## Crystals of space group Cm that contain nickel with a prescribed mean nearest-neighbour distance

Among 14 crystals of space group Cm that contain nickel, the one sought has a mean nearest-neighbour distance of 2.5090 Å, allowing 0.0040 Å. Its mean nearest-neighbour distance is obtained candidate by candidate with EAM in LAMMPS 22 Jul 2025.

Known values of mean atomic mass for all candidates are listed below.

```
candidate      mean atomic mass (u)
Co3Ni3Pd4                      77.9
Fe3Co2Ni2                      57.5
Fe2NiPdPt2                    111.2
Co4NiCu                        59.7
Co3NiCu2                       60.4
CoNiPt2                       126.9
Fe2CoNi                        57.3
NiPt3W                        165.6
AlNiCu3                        55.3
Fe3CoNiPd                      65.3
Ni5Cu                          59.5
Fe6CoNi2Pd2Pt                  76.6
Fe3CoNi3                       57.5
Co4NiCu5                       61.2
```

Within crystals of space group Cm that contain nickel, earlier results link a higher mean atomic mass to a larger mean nearest-neighbour distance in most cases, which guides the choice of candidates.

1. For Fe3CoNi3, the first candidate, the calculation gives 2.4887 Å.
2. The value is below the target. A candidate with a higher mean atomic mass, Fe3CoNiPd at 65.3 u, gives 2.5348 Å.
3. Joining the two latest results by a straight line points to a mean atomic mass of roughly 60.9 u. Co4NiCu5, with 61.2 u, is nearest among those left and yields 2.5068 Å.

Here the crystal that was looked for is found, and no further candidates are needed.